**Finding the pressure at which LaLuO3 (P3m1) has the desired minimum direct gap**

The aim is to find the pressure at which the minimum direct gap of LaLuO3 (P3m1) comes to 7.09 eV, within 0.02 eV. Calculations with PBE0@PBE in GPAW are used for this. The crystal structures had been relaxed beforehand with a different method, PBE. The runs are restricted to the settings 0, 4, 8 and 16 GPa. Intermediate values cannot be computed.

A first run is made at 16 GPa. It gives 7.27 eV. The first value, obtained at the extreme setting, exceeds the target. Only one side is left open, and the next run, with 8 GPa, gives 7.23 eV. Moving in the same direction, the next run is made at 4 GPa, since the last step fell short. The result is 7.09 eV. The result lies within the tolerance of the target value, so the search is complete after three runs.